Tuning the strain normal to the plane of WMoSeS3 (P3m1) by biaxial strain in the (0001) plane

To establish the biaxial strain in the (0001) plane that gives WMoSeS3 (P3m1) a strain normal to the plane of -0.3 %, within 0.1 %, a series of rev-vdW-DF2 calculations is run in CP2K. Calculations are available only at -1.6, -0.8, +0.8 and +1.6 %.

At +1.6 %, the starting point, the calculation gives -0.7 %.
The value obtained so far is too low. Since a crystal that is stretched in a plane usually gets thinner across it, the next setting is -0.8 %, which gives 0.3 %.
A straight line through the last two runs reaches the target at about +0.64 %. The nearest available setting lies at +0.8 %, where the result is -0.3 %.
This lies within the tolerance, and no further runs are required.